### Tuning the volume per atom of CsNiCl3 (P6_3/mmc) through the strain along [0001] under uniaxial stress

The volume per atom of CsNiCl3 (P6_3/mmc) is to be brought to 27.16 Å³, within 0.03 Å³, by choice of the strain along [0001] under uniaxial stress. Runs at several settings are calculated with r2SCAN in VASP. Only the settings -1.2, 0, +1.2 and +2.4 % can be used for the runs.

A starting run at 0 % yields 26.72 Å³. Because stretching a crystal usually gives it more volume, a value that is too low indicates on which side the next setting should lie. The setting +1.2 % was taken and yielded 26.93 Å³.

The linear estimate from the last two runs is about +2.5 %. At +2.4 %, the closest setting available, 27.15 Å³ is obtained. With this, the target of 27.16 Å³ is met within the tolerance, and the search is ended.